The aim was to identify, among 9 crystals that contain manganese, a crystal whose mean nearest-neighbour distance equals 2.411 Å to within 0.030 Å. Calculations at the SevenNet-0 level were run with SevenNet for one candidate at a time. For all candidates, the mean atomic mass was known beforehand. The values are given below.

| candidate | structure | mean atomic mass (u) |
|---|---|---|
| Zr3Mn3Bi2 | R32 | 107 |
| MnAl2O4 | spinel | 25 |
| ScMn4Al8 | I4/mmm | 37 |
| YMn2O4 | C2/c | 38 |
| Mn3ZnGe2 | P6/mmm | 63 |
| Mn2FeGe | Ama2 | 60 |
| MnCo | R-3m | 57 |
| MnCd2Rh | Heusler | 96 |
| Mn3Ni3AsP2 | P-6 | 53 |

Earlier results for crystals that contain manganese show that those with a higher mean atomic mass mostly have a larger mean nearest-neighbour distance. This is used to guide the choice of candidates.

The calculations began with Mn3Ni3AsP2, whose mean nearest-neighbour distance came out as 2.295 Å.

The value falls short of the target. Accordingly, Mn3ZnGe2, whose mean atomic mass is higher at 63 u, was calculated next and yielded 2.478 Å.

A linear estimate from the last two results indicated a mean atomic mass of about 59 u. The nearest remaining candidate, Mn2FeGe (60 u), yielded 2.447 Å.

Since the last result was too high, a candidate with a lower mean atomic mass was taken. For MnCo (57 u), 2.420 Å was obtained.

This crystal meets the tolerance and is recorded as the result of the search, which required four runs.